For CaS (rock salt), we look for the share of Ca replaced by Mg at which the volume per atom comes to 18.66 Å³, allowing a deviation of 0.20 Å³. Each run uses PET-OMAD-S in UPET 0.3.1. Calculations are available only at the following settings: 0, 25, 50, 75 and 100 %.

At 0 %, the first result is 22.34 Å³. Our first choice was an extreme setting, and it produced a value that is too high. Only one side of the range is left to search. Running 25 % gives 21.23 Å³. From a linear estimate based on the last two results, the target lies near 83 %. At 75 %, the closest setting, the result is 18.78 Å³. That value lies close enough to the target of 18.66 Å³, and the search stops after three runs.